The question here is at which biaxial strain in the (111) plane the density of Zn3BeTe4 (P-43m) comes within 0.01 g/cm³ of 5.68 g/cm³. I answered it with PBEsol calculations in VASP 6.6.1. The answer has to come from runs at -0.75, 0, +0.75 and +1.5 %, as I cannot run at any other setting.

At +1.5 %, the first run gives 5.51 g/cm³.

So far the value is too low. Since stretching a crystal usually lowers its density, I moved to 0 %, which gives 5.63 g/cm³.

Drawing a straight line through the last two points puts the target at about -0.62 %. At -0.75 %, the closest available setting, the result is 5.69 g/cm³.

That result lies close enough to the target of 5.68 g/cm³, and the search stops after three runs.

The table below lists all runs described above, in the order in which I made them.

| strain (%) | density (g/cm³) |
|---|---|
| 1.5 | 5.51 |
| 0 | 5.63 |
| -0.75 | 5.69 |